### Finding the share of Ge replaced by Si that gives GeSn (I-4m2) a desired density

The question addressed here is at which share of Ge replaced by Si the density of GeSn (I-4m2) reaches 5.556 g/cm³, within 0.050 g/cm³, and it is answered by PBEsol calculations in GPAW 26.7.0. Calculations are available only at 0, 33.3, 66.7 and 100 %, so the answer can be given only in terms of these settings.

The first setting tried is 66.7 %, which gives 4.913 g/cm³. The value lies below the target, but one run alone cannot show which way to go, and a second run at 100 % therefore follows. It gives 4.580 g/cm³. Drawing a straight line through the two most recent runs places the target at roughly 2 %, so the next run is made at the nearest available setting, 0 %, and gives 5.560 g/cm³. Since this agrees with the target of 5.556 g/cm³ within the tolerance, no further runs are needed.